For AlN (wurtzite), we search for the biaxial strain in the (0001) plane that brings the band gap to 4.562 eV, allowing a deviation of 0.050 eV. All runs use HSE06@PBE in GPAW. The structures were not relaxed with the same method: that step was done earlier with PBEsol. Only the following settings are available for runs: 0, +1.5, +3 and +4.5 %.

A first calculation at +1.5 % yields 5.197 eV. This is too high, and one run cannot tell us which way to go. A second run at +3 % gives 4.878 eV. From a straight line through the last two points we estimate +4.5 %. The closest setting available is +4.5 %, giving 4.573 eV. This result is close enough to the target of 4.562 eV, and we stop here after three runs.